**Determination of the biaxial strain in the (110) plane that gave TiN (rock salt) the wanted volume per atom**

The task was to find the biaxial strain in the (110) plane at which the volume per atom of TiN (rock salt) reached 9.45 Å³, within 0.02 Å³. This was determined with PBE calculations in VASP. Runs were restricted to -1, 0, +1 and +2 %.

A first calculation at 0 % returned 9.59 Å³. It was known that stretching a crystal usually gives it more volume. As the current value was too high, the search moved to −1 %, which gave 9.46 Å³. The result met the target of 9.45 Å³ within the tolerance, so no further runs were made.